Our search covers 13 crystals of three elements. The target is an effective hole mass of 0.421 mₑ with a tolerance of 0.040 mₑ. Each step is one calculation with r2SCAN+D4 in VASP. The crystal structures were relaxed beforehand with r2SCAN+D3(BJ), a different method from the one used for these values.

Earlier calculations give the minimum direct gap of each candidate. The table below lists these values.

```
candidate,minimum direct gap (eV)
In4SeS3 (P1),1.92
Bi3SbTe6 (Cm),0.58
In6Se5S (Cm),0.89
Al4Se3S (P3m1),2.71
BiSeBr (Pnma),1.99
BiSbTe3 (P2/m),0.47
Bi4Te3O3 (R3m),1.00
AlB7P8 (Pmm2),0.80
Ga6Se5S (Cm),1.53
BiBrO (Pnma),3.30
Bi2SeO5 (Aem2),3.29
InSbS (C2/m),1.60
Ga4Se3S (Cm),1.59
```

We can make use of earlier results for crystals of three elements. In those, the minimum direct gap and the effective hole mass mostly rise together, so a larger minimum direct gap points to a larger effective hole mass.

We start the search with Al4Se3S and obtain 0.549 mₑ.

That is too high, so next we pick a crystal with a smaller minimum direct gap: BiSeBr, at 1.99 eV. It gives 0.882 mₑ.

The result for BiSeBr moved away from the target, against the rule of thumb. So the minimum direct gap is not all that matters. The search goes on. We are above the target, so the next crystal should have a smaller minimum direct gap. Bi4Te3O3 fits, with 1.00 eV, and gives 0.253 mₑ.

Drawing a straight line through the last two results, we expect the target near a minimum direct gap of 1.26 eV. The closest remaining candidate is Ga6Se5S at 1.53 eV, and it gives 0.338 mₑ.

The last two results define a straight line. It reaches the target at a minimum direct gap of roughly 2.05 eV, so we take In4SeS3, with 1.92 eV. The result is 0.382 mₑ.

That is close enough to 0.421 mₑ, and the search ends with this crystal.